The aim here is to find the biaxial strain in the (0001) plane at which the mean nearest-neighbour distance of ZnSiN2 (R3m) reaches 1.783 Å within 0.001 Å, using PBE calculations in GPAW. Runs are available at -1.6, -0.8, 0, +0.8 and +1.6 % and at no other settings, which means the setting in question can only be one of these.

A first calculation at 0 % yields 1.793 Å. It is known that stretching a crystal usually moves its atoms apart. With the current value too high, this pointed the search toward -1.6 %, and the run there gave 1.783 Å. Since the value is within the tolerance, the search ends at this run, having used two runs in total.